The hunt for a set density of states near the Fermi level among films with (110) faces that contain tantalum

The search here runs through 12 films with (110) faces that contain tantalum, looking for a density of states near the Fermi level of 1.3 states/eV per atom within 0.1 states/eV per atom. Each candidate is calculated in turn with r2SCAN, using VASP 6.6.1. Earlier calculations already give the mean nearest-neighbour distance of each candidate, as the table shows.

```
candidate        crystal structure    film  mean nearest-neighbour distance (Å)
TaNbRu2(110)                P4/mmm   6.4 Å                               2.6552
TiTaSi4(110)                  F222   8.3 Å                               2.5081
TaC(110)               zinc blende  17.0 Å                               2.0595
TaO2(110)                 I4_1/amd   7.1 Å                               1.9167
TaW(110)                      Cmme   9.2 Å                               2.6564
MgTaN2(110)                 P4/mmm   8.7 Å                               2.1124
TaNb2CN2(110)                 I4mm   6.6 Å                               2.1333
Ta(110)                        bcc  11.6 Å                               2.7926
TaVRu2(110)                 P4/mmm   6.2 Å                               2.5783
TiTaSi2Ge2(110)               F222   8.5 Å                               2.5339
HfTaB2(110)                 P4/mmm   9.3 Å                               2.3011
TiTaRu2(110)                P4/mmm   4.3 Å                               2.5597
```

Earlier results for films with (110) faces that contain tantalum show that those with a larger mean nearest-neighbour distance mostly have a higher density of states near the Fermi level as well, which helps guide the choice.

To begin, TiTaRu2(110) is calculated. Its density of states near the Fermi level is 0.8 states/eV per atom. Since the value is below the target, Ta(110) follows, its mean nearest-neighbour distance of 2.7926 Å being larger. It returns 1.3 states/eV per atom. That matches the target of 1.3 states/eV per atom, so this crystal is the one sought.